**Selecting among crystals with the rock-salt structure by density**

Which of 10 crystals with the rock-salt structure has a density of 4.12 g/cm³, within 0.30 g/cm³? The candidates were calculated one at a time with PW91 in ABINIT to answer this. For every candidate, the table below gives the mean atomic mass, which was known beforehand.

| candidate | mean atomic mass (u) |
|---|---|
| NbN | 53.5 |
| TiN | 30.9 |
| GeSe | 75.8 |
| NaH | 12.0 |
| InN | 64.4 |
| LiH | 4.0 |
| GeTe | 100.1 |
| PbS | 119.6 |
| LiCl | 21.2 |
| BaSe | 108.2 |

The choice of candidates was guided by a trend seen earlier for crystals with the rock-salt structure: where the mean atomic mass is higher, the density is mostly higher as well.

The first candidate is InN, whose density comes out as 8.19 g/cm³. To bring the value down, the search moves to a lower mean atomic mass and takes LiH (4.0 u), which gives 0.82 g/cm³. The two most recent results, joined by a straight line, point to a mean atomic mass near 31.0 u, and TiN, with 30.9 u the closest of those left, gives 5.36 g/cm³. A linear estimate based on the last two results suggests a mean atomic mass of about 23.6 u. The nearest remaining candidate is LiCl, at 21.2 u, with a result of 2.05 g/cm³. Taken together, the results so far and the rule guiding the search place the sought crystal at a mean atomic mass between 21.2 u and 30.9 u. None of the untried candidates falls in that interval, so the search ends here without a match. The nearest result was that of TiN, at 5.36 g/cm³.